# In2Ag2Au3Sn2 (Imm2): adjusting the biaxial strain in the (100) plane to reach a given mean nearest-neighbour distance

Our question concerns In2Ag2Au3Sn2 (Imm2): what biaxial strain in the (100) plane brings its mean nearest-neighbour distance to 2.8172 Å, give or take 0.0010 Å? To find out, we run PBE calculations in VASP. You are limited to the settings -2.25, -1.5, -0.75 and 0 %, and no runs can be made at values in between.

We begin with a run at 0 %, which gives 2.8232 Å. Since the value is too high and stretching a crystal usually moves its atoms apart, there is no need to test settings on the other side. The next run, at -1.5 %, produces 2.8095 Å. A linear estimate from the last two runs puts the target at roughly -0.66 %. The nearest setting available is -0.75 %, which gives 2.8177 Å. This meets the target of 2.8172 Å within the tolerance, and the search is complete.